### Screening crystals that contain hafnium for a given transverse speed of sound

This section describes how I searched 13 crystals that contain hafnium for a transverse speed of sound of 2.41 km/s (within 0.07 km/s), computing the transverse speed of sound for each candidate in turn with PBEsol in the unnamed code. Earlier calculations provide the volume per atom for each candidate, as listed in the following table.

```json
[
  {"candidate": "Y2HfB6", "structure": "R-3m", "volume per atom (Å³)": 11.071},
  {"candidate": "HfTaNb2C4", "structure": "I-4m2", "volume per atom (Å³)": 11.257},
  {"candidate": "BaHf2PbO6", "structure": "P4/mmm", "volume per atom (Å³)": 14.174},
  {"candidate": "HfZn2", "structure": "cubic Laves", "volume per atom (Å³)": 15.762},
  {"candidate": "ZrHf2AlN", "structure": "Cmc2_1", "volume per atom (Å³)": 16.608},
  {"candidate": "HfFe2", "structure": "cubic Laves", "volume per atom (Å³)": 13.587},
  {"candidate": "Hf3CN2", "structure": "Immm", "volume per atom (Å³)": 11.692},
  {"candidate": "HfCo4Ge6", "structure": "I-42m", "volume per atom (Å³)": 14.453},
  {"candidate": "ZrHfTi2N4", "structure": "I-4m2", "volume per atom (Å³)": 10.550},
  {"candidate": "HfTiO4", "structure": "I4_1md", "volume per atom (Å³)": 11.399},
  {"candidate": "Hf2Nb2C3", "structure": "I4/mmm", "volume per atom (Å³)": 13.075},
  {"candidate": "BaSrHf2O6", "structure": "Fm-3m", "volume per atom (Å³)": 14.114},
  {"candidate": "HfTa3C4", "structure": "Pmmm", "volume per atom (Å³)": 11.212}
]
```

Among crystals that contain hafnium, a larger volume per atom has mostly gone with a lower transverse speed of sound in earlier results, and I chose candidates accordingly.

The transverse speed of sound of HfCo4Ge6, the first candidate, is 2.70 km/s. The value is above the target. Moving to a larger volume per atom, I calculated HfZn2, whose volume per atom is 15.762 Å³, and found 2.45 km/s. This crystal is therefore the one I was looking for.